Here is the search for an ionisation energy of 5.92 eV, within 0.20 eV, among 13 films with (10-10) faces. Each candidate was calculated in turn with PBE in CP2K. All structures had been relaxed beforehand with PBEsol. From calculations done before, the band gap of each candidate is as follows:

```json
[
  {"candidate": "MgO(10-10)", "crystal structure": "wurtzite", "film": "8.6 Å", "band gap (eV)": 2.68},
  {"candidate": "Pb2SeS(10-10)", "crystal structure": "R-3m", "film": "4.9 Å", "band gap (eV)": 1.15},
  {"candidate": "ScGa2InO6(10-10)", "crystal structure": "P-3m1", "film": "8.6 Å", "band gap (eV)": 1.86},
  {"candidate": "Cs3RbI2Br2(10-10)", "crystal structure": "R-3m", "film": "4.5 Å", "band gap (eV)": 0.46},
  {"candidate": "GaF3(10-10)", "crystal structure": "R-3c", "film": "7.2 Å", "band gap (eV)": 3.69},
  {"candidate": "ZnTe(10-10)", "crystal structure": "wurtzite", "film": "11.1 Å", "band gap (eV)": 1.75},
  {"candidate": "GaN(10-10)", "crystal structure": "–", "film": "8 Å, Ga at the surface", "band gap (eV)": 1.66},
  {"candidate": "ZrSiC2(10-10)", "crystal structure": "P6_3mc", "film": "8.5 Å", "band gap (eV)": 0.21},
  {"candidate": "Sc2GaN3(10-10)", "crystal structure": "P-3m1", "film": "8.1 Å", "band gap (eV)": 0.82},
  {"candidate": "BaSr2O3(10-10)", "crystal structure": "P-3m1", "film": "12.8 Å", "band gap (eV)": 0.53},
  {"candidate": "CdS(10-10)", "crystal structure": "wurtzite", "film": "7.2 Å", "band gap (eV)": 1.68},
  {"candidate": "LuF3(10-10)", "crystal structure": "P-3m1", "film": "6.7 Å", "band gap (eV)": 6.84},
  {"candidate": "ZnS(10-10)", "crystal structure": "wurtzite", "film": "13.1 Å", "band gap (eV)": 2.32}
]
```

Earlier results for films with (10-10) faces show that those with a larger band gap mostly have a higher ionisation energy as well, so I used that to guide the choice.

GaN(10-10) came first and gave 5.65 eV. The value was below the target. Going to a larger band gap meant ScGa2InO6(10-10), at 1.86 eV, which gave 6.35 eV. That is too high, so the next candidate needed a smaller band gap: CdS(10-10), with 1.68 eV. It gave 5.89 eV. That puts it within the tolerance, so I stopped the search with this crystal.